**Finding the right strain along [100] under uniaxial stress for a target volume per atom in Sr3Ti2SnO9 (P4/mmm)**

At which strain along [100] under uniaxial stress does the volume per atom of Sr3Ti2SnO9 (P4/mmm) come to 12.49 Å³, within 0.01 Å³? I tried to answer this with rigid-ion Morse calculations in LAMMPS. The settings available to me were limited to -2.4, -1.2, 0, +1.2 and +2.4 %.

I began with 0 %, which gives 12.55 Å³. So far the value was too high. It is well established that stretching a crystal usually gives it more volume, so the next setting to try was -1.2 %, and it gave 12.49 Å³. Since this is within the tolerance, there was no need for another run.